Which of 11 crystals of space group Fm-3m has an elastic constant C11 of 296 GPa, within 10 GPa? We calculate the elastic constant C11 for one candidate at a time with MACE-MPA-0 in MACE.

Each candidate's formation energy has been calculated before, and the values are gathered here.

| candidate | formation energy (eV/atom) |
|---|---|
| BaCaNb2O6 | −2.846 |
| Cd6Mo | 0.176 |
| SrMgTi2O6 | −2.971 |
| Ni7Cu | 0.020 |
| NaNdTa2O6 | −2.821 |
| Ga8PN7 | 0.104 |
| NaCd3 | −0.087 |
| Li3In | −0.248 |
| NaZr2BiO6 | −2.499 |
| Ba2MgTeO6 | −2.423 |
| Ba3Sb | −0.285 |

Earlier results for crystals of space group Fm-3m show that those with a higher formation energy mostly have a lower elastic constant C11, which helps guide the choice here. The first candidate is NaNdTa2O6, with an elastic constant C11 of 401 GPa. The last result is too high, which points to a crystal with a higher formation energy. For NaZr2BiO6, with −2.499 eV/atom, we get 307 GPa. The last two results, joined by a straight line, suggest a formation energy of about −2.461 eV/atom. The closest remaining match is Ba2MgTeO6, with −2.423 eV/atom, giving 158 GPa. The search ended without a match. Going by the results so far and the rule that guided the search, the wanted crystal should have a formation energy between −2.499 eV/atom and −2.423 eV/atom, but none of the untried candidates falls in that range. The closest result was that of NaZr2BiO6, at 307 GPa.